Here there are 10 films that contain antimony, and the goal is the one whose ionisation energy comes to 7.2 eV, within 0.1 eV. Each candidate is calculated separately with r2SCAN, using VASP. Earlier calculations provide the band gap for all of the candidates, collected in this table:

```
candidate          crystal structure    film  band gap (eV)
NaSbO3(11-20)                    R-3   8.0 Å            2.5
B3SbAs2(11-20)                  P3m1   3.5 Å            1.4
Ga3In3Sb2As4(010)                 Cm  19.2 Å            0.5
Al2InSb2As(010)                   Cm   8.7 Å            1.2
Ga5Sb2As2P(11-20)                R3m   6.2 Å            0.5
Al4Sb3As(11-20)                  R3m   8.5 Å            1.1
YPtSb(110)              half-Heusler   4.6 Å            0.2
LaZnSbO(100)                  P4/nmm   4.2 Å            0.9
AlGa2Sb2As(100)                 Imm2   4.3 Å            1.1
In5Sb3As2(11-20)                 R3m   4.5 Å            1.5
```

What guides the choice is a trend in earlier results for films that contain antimony: where the band gap is larger, the ionisation energy is mostly higher too. The first calculation is for Ga5Sb2As2P(11-20), and the result is 5.1 eV. The value is too low. The next choice is therefore In5Sb3As2(11-20), which has a larger band gap of 1.5 eV, and its result is 5.1 eV. Since that is too low, NaSbO3(11-20), with a larger band gap of 2.5 eV, is next. Result: 7.2 eV. With that result, close to 7.2 eV, this crystal is the one the search was looking for.